## Selecting from crystals that contain strontium by band gap

The task: find one of 8 crystals that contain strontium whose band gap is 2.395 eV, within 0.100 eV. We calculate candidates one by one with HSE06 in the unnamed code. Earlier calculations give the mean nearest-neighbour distance of each candidate. The table lists them.

```json
[
  {"candidate": "SrCuAuGe2", "structure": "I-4m2", "mean nearest-neighbour distance (Å)": 2.70},
  {"candidate": "BaSrCa2Nb2O9", "structure": "P-3m1", "mean nearest-neighbour distance (Å)": 2.09},
  {"candidate": "SrSnO3", "structure": "R-3c", "mean nearest-neighbour distance (Å)": 2.14},
  {"candidate": "SrCuSeF", "structure": "P4/nmm", "mean nearest-neighbour distance (Å)": 2.51},
  {"candidate": "SrAlGaS4", "structure": "P4/nbm", "mean nearest-neighbour distance (Å)": 2.39},
  {"candidate": "Sr2ZnAsP", "structure": "Cmc2_1", "mean nearest-neighbour distance (Å)": 2.73},
  {"candidate": "SrNiO3", "structure": "P6_3mc", "mean nearest-neighbour distance (Å)": 2.00},
  {"candidate": "Ba2SrS3", "structure": "Immm", "mean nearest-neighbour distance (Å)": 3.10}
]
```

We draw on earlier results for crystals that contain strontium. In these, a larger mean nearest-neighbour distance mostly means a smaller band gap. That steers the choice.

First we calculate BaSrCa2Nb2O9. We get 4.636 eV.

We need a lower value, so we move to a larger mean nearest-neighbour distance. SrCuAuGe2 has 2.70 Å and gives 0.000 eV.

The last two results give a linear estimate: a mean nearest-neighbour distance of about 2.38 Å. We take SrAlGaS4, at 2.39 Å, as the nearest remaining candidate. It gives 3.720 eV.

Fit a straight line to the last two results. The target sits at a mean nearest-neighbour distance of about 2.50 Å. SrCuSeF, with 2.51 Å, is the best match left and yields 2.417 eV.

This is the crystal we are looking for, so the search ends.